The task is to find, among 9 crystals of space group I4mm, one with a basal-plane phonon-limited resistivity at 300 K of 13 μΩ cm to within 1 μΩ cm. Candidates are calculated one by one with PBEsol in the unnamed code. The Drude plasma energy of each candidate is known from earlier calculations and is listed below.

| candidate | Drude plasma energy (eV) |
|---|---|
| TaNbMo | 7.244 |
| VSiGe | 4.658 |
| SrRhGe3 | 4.179 |
| SnP | 7.460 |
| SnAs | 7.232 |
| LaGa3Rh | 4.902 |
| ScIrSi3 | 3.890 |
| SnSb | 7.105 |
| TiAlCu | 3.795 |

In earlier results for crystals of space group I4mm, those with a higher Drude plasma energy have mostly shown a lower basal-plane phonon-limited resistivity at 300 K. The search makes use of this.

SnAs is taken first. Its basal-plane phonon-limited resistivity at 300 K is 7 μΩ cm. The result falls short of the target. The next candidate is therefore SnSb, whose Drude plasma energy is lower at 7.105 eV, and it yields 8 μΩ cm. With the result below the target, LaGa3Rh follows, having a Drude plasma energy of 4.902 eV, which is lower. Its result is 29 μΩ cm. The search ended without a match. On the results so far and the rule that guided the search, the wanted crystal should have a Drude plasma energy between 4.902 eV and 7.105 eV, but none of the untried candidates falls within that range. The closest result was that of SnSb, at 8 μΩ cm.